At which biaxial strain in the (0001) plane does the minimum direct gap of LaIn2BiO6 (P-3m1) come to 2.34 eV, within 0.01 eV? We find out with PBEsol in GPAW. Only a fixed set of settings is available: -2.4, -1.6, -0.8 and 0 %.

At 0 % the calculation gives 2.43 eV. The first run used a setting at one end of the range and gave a value that is too high. Only settings on one side remain. The next run therefore uses −1.6 %, which gives 2.37 eV.

The linear estimate from the last two runs is about −2.40 %. The nearest setting we can use is −2.4 %. The result is 2.34 eV. That is close enough to 2.34 eV, and we stop here after three runs.